### Searching among crystals that contain aluminium for a target formation energy

We have 12 crystals that contain aluminium and want one with a formation energy of -2.3056 eV/atom, give or take 0.0800 eV/atom. The formation energy is calculated with PBE, using Quantum ESPRESSO, for one crystal at a time.

The mean atomic mass of all candidates is known beforehand and is given in the table.

```
candidate,mean atomic mass (u)
AlGaIn3N5 (Cm),51.12
Al5GaAsP5 (Pmm2),36.20
AlInHgO4 (R3m),58.06
Al5Co2Ru3 (C2/m),55.60
Al4CdCuO8 (F-43m),29.42
AlIn4AuAs5P (Cm),90.73
Al2CuAu (P2/m),78.62
ScAlBr6 (R-3),68.92
AlIn6P7 (R3m),66.62
NbAlO4 (Cmc2_1),30.65
Al3Ni2 (P-3m1),39.67
AlGaIn4P6 (Cm),61.82
```

Earlier results for crystals that contain aluminium show that those with a higher mean atomic mass mostly have a higher formation energy. We use this to guide the choice.

The first candidate is AlIn6P7, and its formation energy comes out as -0.2828 eV/atom. The result is above the target, so the next candidate should have a lower mean atomic mass. We take Al4CdCuO8, whose mean atomic mass is 29.42 u, and get -2.2967 eV/atom. This crystal is the one we were looking for, since its result lies within the tolerance of the target.